Using PBEsol in GPAW 26.7.0, we search for the share of Se replaced by S at which the lattice parameter b of MgZn2CdSe4 (Cm) equals 4.109 Å to within 0.010 Å. Here the choice is limited: a run can be performed at 0, 25, 50, 75 and 100 %, and at no other setting.

Our first run is made at 75 % and returns 3.976 Å. That lies below the target. With only one run we do not yet know which way to move, so we add a run at 50 %, which yields 4.029 Å.

The direction was right and the step too short, so we continue to 25 % and find 4.060 Å. The last step went in the right direction but not far enough, so we move further on, to 0 %. It gives 4.103 Å. That falls within the tolerance, so no further runs are needed, and the search is complete after four runs.